The question is which of 10 crystals that contain lanthanum has a formation energy equal to -1.653 eV/atom to within 0.100 eV/atom. Candidates are calculated one after another with PBE, using VASP.

For guidance, the previously known mean atomic mass of each candidate is listed.

| candidate | structure | mean atomic mass (u) |
|---|---|---|
| La3Ni20P6 | Fm-3m | 61 |
| LaVRe2Si | C2/m | 118 |
| La2LuAl3O9 | Cmmm | 45 |
| LaLu3Cl4O4 | I4mm | 72 |
| LaSc2GaO6 | R3 | 39 |
| LaNiSi2 | Cmcm | 63 |
| LaNbO4 | I4_1/a | 49 |
| LaCo5P3 | Cmcm | 58 |
| BaLa3As3S | P-6m2 | 101 |
| LaNdBi2 | R-3m | 175 |

For crystals that contain lanthanum, earlier results indicate that mean atomic mass and formation energy mostly rise together: a higher mean atomic mass goes with a higher formation energy. This relation is used to select candidates.

The first candidate is La2LuAl3O9. Its formation energy is -3.249 eV/atom. The value is too low. BaLa3As3S, with its higher mean atomic mass of 101 u, is calculated next and yields -1.428 eV/atom. To lower the result, LaLu3Cl4O4 is chosen, whose mean atomic mass is lower (72 u). Its value is -2.999 eV/atom. Search terminated without result. From the results so far and the search rule, the sought crystal should have a mean atomic mass between 72 u and 101 u. None of the untried candidates falls in this interval. Closest value obtained: -1.428 eV/atom, for BaLa3As3S.